Finding the share of Br replaced by Cl at which CsPbBr3 (cubic perovskite) reaches a given density

We want to find the share of Br replaced by Cl that brings the density of CsPbBr3 (cubic perovskite) to 4.621 g/cm³, with a tolerance of 0.030 g/cm³, using PET-MAD-S 1.6+D3(BJ) calculations in UPET. Runs are available only at 0, 16.7, 66.7, 83.3 and 100 %, and no intermediate settings may be used.

At 83.3 %, the starting point, the result is 4.233 g/cm³. Because the value is too low and one point fixes no direction, we take a second point at 100 %, where we find 4.125 g/cm³. The straight line through the two latest runs meets the target at about 23 %. Taking the nearest available setting, 16.7 %, we find 4.601 g/cm³. This is within the tolerance of the target, so the search ends here.